For ZrTiSn2S8 (single layer), we search for the biaxial strain in its plane that brings the effective electron mass to 1.24 mₑ. A result within 0.01 mₑ counts as a match. The method is PBEsol, and the program is Quantum ESPRESSO. The runs are limited to 0, +0.75, +1.5 and +3 %.

The first run is at +1.5 %. It gives 1.07 mₑ. This is too low. One run does not show which way to go. So we make a second run at +0.75 %. It gives 1.01 mₑ. Fitting a straight line to the last two runs, we expect the target at about +3.62 %. We run at +3 %, as close as we can get. The result is 1.24 mₑ. So the target of 1.24 mₑ is met within the tolerance. It took three runs.